Ge4Sn3Te7 (C2/m): which biaxial strain in the (010) plane gives an in-plane stress of 1.39 GPa, to within 0.30 GPa? Calculations with PBE in VASP should answer this. Possible settings for the runs: -3, -1.5, +1.5 and +3 % only.

Starting at +3 % gives 2.21 GPa. +1.5 % next, because the value is too high and more stretching needs more tensile stress. Result: 1.35 GPa.

That meets the target of 1.39 GPa within tolerance. No further runs needed. The runs, interpolated, would give exactly 1.39 GPa at about +1.57 %.